### Searching crystals of space group R32 that contain oxygen for a chosen refractive index

The goal here is to find, among 11 crystals of space group R32 that contain oxygen, a crystal with a refractive index of 1.96, within 0.03. Each candidate is calculated separately with PBEsol in VASP.

Earlier calculations give the band gap for every candidate, as shown in the following table.

```
candidate   band gap (eV)
KBe2BO3F2           6.164
KMg2BO3F2           4.412
ZnSiO3              3.178
MgHfO3              4.696
MgSnO3              2.274
ZrCdO3              2.429
CsBe2BO3F2          6.063
RbBe2BO3F2          6.065
YInO3               2.599
CdSiO3              1.683
SiO2                5.631
```

We can narrow the search with a trend seen in earlier results for crystals of space group R32 that contain oxygen: those with a larger band gap mostly have a lower refractive index.

1. We begin with ZrCdO3. Its refractive index comes out as 2.25.
2. Too high. The next choice is KMg2BO3F2, with a larger band gap of 4.412 eV, and it yields 1.42.
3. Drawing a straight line through the previous two points, the target should be near a band gap of 3.122 eV. The nearest remaining candidate is ZnSiO3, at 3.178 eV, which gives 1.98.

The search ends here, as this crystal matches what we were looking for.